Target density of Cs2SiF6 (Fm-3m): scan over pressure

The aim was to find the pressure at which the density of Cs2SiF6 (Fm-3m) reached 4.565 g/cm³, within 0.050 g/cm³. This was answered with r2SCAN calculations in VASP 6.6.1. Only the settings 0, 2.5, 5 and 10 GPa were available for the runs.

At 0 GPa, the first run gave 3.888 g/cm³.

The value so far was too low. Since pressure raises the density, the next run used 5 GPa, which gave 4.540 g/cm³. This was within the tolerance, and the search ended after two runs.